### Finding the strain along [010] under uniaxial stress at which MnFe4Ni3Pt2 (Pm) reaches a chosen uniaxial stress

For MnFe4Ni3Pt2 (Pm), the question is what strain along [010] under uniaxial stress gives a uniaxial stress of −2.44 GPa, within 0.20 GPa. Runs at different settings were calculated in VASP 6.6.1 with PBE. It should be kept in mind that runs are possible only at -1, -0.5, +0.5 and +1 %.

At +0.5 %, the first calculation gives 1.05 GPa. At this stage the value is too high. Since more stretching needs more tensile stress, the search moved to −1 %, and the calculation there gave −2.32 GPa. This is within the tolerance of the target, so the search ends here.